A series of PBEsol calculations with VASP was used to identify the biaxial strain in the (001) plane at which the mean nearest-neighbour distance of KTaO3 (cubic perovskite) comes to 2.1745 Å, within 0.0020 Å. Calculations are available only at the following settings: -2, -1, 0, +1 and +2 %.

The first setting, -1 %, gives a value of 2.1441 Å.

It is known that stretching a crystal usually moves its atoms apart. As the value so far was too low, the search moved to 0 %, where the result was 2.1604 Å.

Drawing a straight line through the two most recent runs gives an estimate of about +0.9 %. The nearest setting available is +1 %, which yields 2.1676 Å.

The straight line through the last two points meets the target at roughly +2.0 %. We therefore ran +2 %, the nearest available setting, and obtained 2.1750 Å.

The tolerance is thus satisfied, and the search terminates after four runs.

The complete set of runs is given in the following table, ordered as they were performed.

| strain (%) | mean nearest-neighbour distance (Å) |
|---|---|
| -1 | 2.1441 |
| 0 | 2.1604 |
| 1 | 2.1676 |
| 2 | 2.1750 |